Setting the share of Al replaced by In for a given lattice parameter c of Al6WO12 (R-3)

The question is at which share of Al replaced by In the lattice parameter c of Al6WO12 (R-3) reaches 9.0100 Å, within 0.0500 Å. It is answered by MACE-MPA-0+D3(BJ) calculations in MACE. Runs may be carried out at 0, 33.3, 50, 83.3 and 100 %, and at no other settings.

First, 83.3 % is tried. This gives 8.8471 Å. This lies below the target. To see which way to go, a second run is made at 50 %, which gives 8.4827 Å.

The linear estimate from the last two runs is about 98 %. At 100 %, the closest setting available, 9.0236 Å is obtained. With this, the target of 9.0100 Å is met within the tolerance, and the search is ended.